The aim is to find the biaxial strain in the (0001) plane at which GeC (P6_3mc) has a strain normal to the plane of -0.20 %, to within 0.04 %. Calculations use r2SCAN in VASP. The available runs cover -2, -1, +1 and +2 % and no other settings.

A first run at -2 % yields 0.43 %. The value so far is too high. Since a crystal that is stretched in a plane usually gets thinner across it, the next run moves to +1 %. It gives -0.21 %. That meets the target of -0.20 % within the tolerance. The search ends after two runs. The runs suggest that exactly -0.20 % corresponds to about +0.95 %.